The search covers 11 crystals that contain indium. Target: an effective electron mass of 0.332 mₑ, tolerance 0.010 mₑ. Each candidate is calculated separately with PBEsol in VASP 6.6.1. Candidate minimum direct gaps from earlier calculations are tabulated below.

| candidate | minimum direct gap (eV) |
|---|---|
| InAlN2 (P-4m2) | 1.109 |
| Y2InN3 (P-3m1) | 1.919 |
| Al3In2Sb2As3 (Cm) | 0.570 |
| ScAl3In2N6 (P31m) | 2.289 |
| Al2GaInN4 (R3m) | 1.005 |
| HfIn4Si2GeO14 (Cm) | 2.502 |
| YSc2InO6 (Cm) | 3.310 |
| Sc2AlIn3N6 (C2/m) | 2.079 |
| Y2ScInN4 (I-4m2) | 0.729 |
| Sc2InN3 (Immm) | 1.575 |
| Al3InP4 (Amm2) | 1.377 |

Earlier results for crystals that contain indium show that a larger minimum direct gap mostly goes with a larger effective electron mass. This guides the choice among crystals that contain indium.

Starting with Sc2AlIn3N6, the calculated effective electron mass is 0.222 mₑ. The last value is too low. Moving to a larger minimum direct gap, the next candidate is HfIn4Si2GeO14, with 2.502 eV. It gives 0.337 mₑ. This is the crystal sought, and the search ends.